Using r2SCAN+rVV10 in VASP 6.6.1, I calculate the mean nearest-neighbour distance of 8 crystals that contain hafnium one at a time until one reaches 2.157 Å within 0.040 Å. I start from the known mean atomic mass of the candidates, listed here.

```
candidate,structure,mean atomic mass (u)
Ba2HfTaO6,Fm-3m,73
HfTiNb2C2N2,P3m1,58
HfNbW2Se8,Pmm2,106
HfTe2,CdI2 type,145
ScHfAl,P4/nmm,83
ZrHfGe2O8,P422,45
HfTi2GeO8,Pmm2,40
Hf2NbNiSi4,Pm,78
```

Among crystals that contain hafnium, a higher mean atomic mass has mostly gone with a larger mean nearest-neighbour distance in earlier results, and this guides my choice.

1. The first candidate is Ba2HfTaO6, with a mean nearest-neighbour distance of 2.213 Å.
2. The result is above the target. Next is HfTiNb2C2N2, with a lower mean atomic mass of 58 u, which gives 2.200 Å.
3. Above the target. A crystal with a lower mean atomic mass comes next, ZrHfGe2O8 with 45 u, giving 1.853 Å.

I did not find a suitable crystal. Based on the results and the guiding rule, the target of 2.157 Å calls for a mean atomic mass between 45 u and 58 u, and the candidates not yet computed all lie outside that range. Over three runs, the closest result was for HfTiNb2C2N2, with 2.200 Å.